**Screening crystals of space group I-4m2 for a target formation energy**

The aim of this search is to find which of 9 crystals of space group I-4m2 has a formation energy of -0.383 eV/atom, within 0.020 eV/atom. The formation energy is calculated for one candidate at a time with AM05 in VASP. The volume per atom of each candidate is known from earlier calculations and is listed below.

```json
[
  {"candidate": "SiPb", "volume per atom (Å³)": 23.463},
  {"candidate": "BaMgAl3", "volume per atom (Å³)": 24.448},
  {"candidate": "TiWMo2Si8", "volume per atom (Å³)": 13.304},
  {"candidate": "GeSb2S4", "volume per atom (Å³)": 22.558},
  {"candidate": "AlGa4Sb5", "volume per atom (Å³)": 28.925},
  {"candidate": "Ga2CuPS2", "volume per atom (Å³)": 19.000},
  {"candidate": "GeBi2Te4", "volume per atom (Å³)": 32.677},
  {"candidate": "Ga3SbAs2", "volume per atom (Å³)": 24.694},
  {"candidate": "PbBi2Te4", "volume per atom (Å³)": 35.555}
]
```

Within crystals of space group I-4m2, earlier results suggest that the formation energy is mostly higher where the volume per atom is larger. The candidates are chosen with this in mind.

The search started from SiPb, for which the calculated formation energy is 0.531 eV/atom. Because the result is too high, a candidate with a smaller volume per atom followed, namely TiWMo2Si8 with 13.304 Å³. The calculated value is -0.598 eV/atom. As the value is too low, the search moved to a larger volume per atom, taking Ga2CuPS2 (19.000 Å³). The outcome was -0.489 eV/atom. The last result is too low, so a crystal with a larger volume per atom was taken next: GeSb2S4, with a volume per atom of 22.558 Å³. It gave -0.127 eV/atom. The search now ends without a result. According to the results so far and the rule that directed the search, a volume per atom between 19.000 Å³ and 22.558 Å³ would be needed. None of the candidates not yet tried has a value in that range. The closest result belongs to Ga2CuPS2, with -0.489 eV/atom.